The aim was to find the biaxial strain in its plane at which the ionisation energy of AlPN2 (single layer) reached 6.72 eV, within 0.01 eV. This was done with HSE06 calculations in VASP 6.6.1. The crystal structures had been relaxed with PBE before these calculations were made. Runs were possible at -0.8, 0, +0.8 and +1.6 % and at no intermediate or further settings.

At +0.8 %, the first run gave 6.63 eV.

The value was too low. Since one run alone did not show which way to go, a second run followed at +1.6 %, giving 6.53 eV.

A linear estimate from the last two runs put the target at about +0.08 %, so the next run was made at the nearest available setting, 0 %. It gave 6.72 eV.

The result lay within the tolerance of the target, so the search for 6.72 eV was complete after three runs.